At which strain along [0001] under uniaxial stress does AlGa2InO6 (R3) have a band gap of 2.457 eV? A deviation of up to 0.007 eV is accepted. The search uses PBE calculations run in Quantum ESPRESSO 7.5. The set of accessible settings is limited to -2, -1, 0, +1 and +2 %.

A first run at −1 % gives 2.491 eV. This is above the target. A second point is needed to see the trend. It is taken at 0 % and gives 2.459 eV. This value is within the tolerance around the target of 2.457 eV. The search is complete after two runs.